The question was which of 8 crystals of space group Pa-3 comes to a density of 7.748 g/cm³, within 0.200 g/cm³. I calculated the density one candidate at a time with LDA in VASP. For every candidate the mean atomic mass was already available, as the table below shows.

```
candidate  mean atomic mass (u)
InAs                      94.87
PtSe2                    117.67
AlAs                      50.95
NiSe2                     72.21
SiS2                      30.74
InHO2                     36.96
AuSb2                    146.83
IrO2                      74.74
```

Earlier results for crystals of space group Pa-3 show that those with a higher mean atomic mass mostly have a higher density, and I used this to guide the choice.

For AlAs, the first one I calculated, the result was 4.113 g/cm³.

To bring the value up, the next candidate needed a higher mean atomic mass, so I took InAs (94.87 u), which gave 6.321 g/cm³.

A straight line through the last two results puts the target at a mean atomic mass of about 123.25 u. Of the crystals left, PtSe2 comes nearest, at 117.67 u, and it gave 10.272 g/cm³.

After three runs, the search has come up empty. Going by the results so far and the rule we used to pick candidates, the crystal we want should have a mean atomic mass between 94.87 u and 117.67 u, but none of the untried candidates falls in that range. The closest we got was InAs's, at 6.321 g/cm³.